## LiSiNO (Pca2_1): finding the thickness of a film with (100) faces that gives the wanted minimum direct gap

The question here is which thickness of a film with (100) faces brings the minimum direct gap of LiSiNO (Pca2_1) to 3.59 eV, within 0.01 eV. I ran WC in SIESTA to find it. Before these calculations I relaxed the structures with PBEsol. The available runs cover 5.2, 7.8, 10.4 and 13 Å and nothing in between.

I start at 13 Å and get 3.77 eV. My first run used a setting at one end of the available range, and the value came out too high. That left only the settings on one side. I ran 7.8 Å next, and it gave 3.59 eV. This result meets the target within the tolerance, and two runs were enough.